### Pressure as a control on the mean nearest-neighbour distance of VSi5C6 (P-4m2)

Calculations with PBE in VASP 6.6.1 serve to locate the pressure at which VSi5C6 (P-4m2) reaches a mean nearest-neighbour distance of 1.8734 Å, within 0.0010 Å. Runs are possible at 0, 2.5, 5, 7.5 and 10 GPa only, so the answer has to be one of these settings.

At 0 GPa, the first run yields 1.9006 Å.

It is known that pressure usually brings the atoms closer together. With the current value too high, this points to 2.5 GPa, and the result there is 1.8932 Å.

According to a straight line through the two latest runs, the target should be met near 9.2 GPa. The nearest setting, 10 GPa, gives 1.8728 Å.

Here the target of 1.8734 Å is met within the tolerance, after three runs in total.